# What share of Ga replaced by Sc gives Ga2O3 (R-3) the volume per atom we are after

The aim was a volume per atom of 12.388 Å³ for Ga2O3 (R-3), within 0.100 Å³, by adjusting the share of Ga replaced by Sc. All runs were MACE-MPA-0+D3(BJ) calculations in MACE. The set-up only allows runs at 0, 25, 50, 75 and 100 %, so I can't check any intermediate values.

I started at 0 %, which gave 10.239 Å³. The opening run took the setting at one limit of the range and fell short. Every remaining candidate therefore lay on one side, and 25 % came next, giving 10.822 Å³. A linear estimate from the last two points puts the target at roughly 92 %, so the next run was at 100 %, the closest available setting, giving 12.344 Å³. That falls within the tolerance, so no further runs were needed.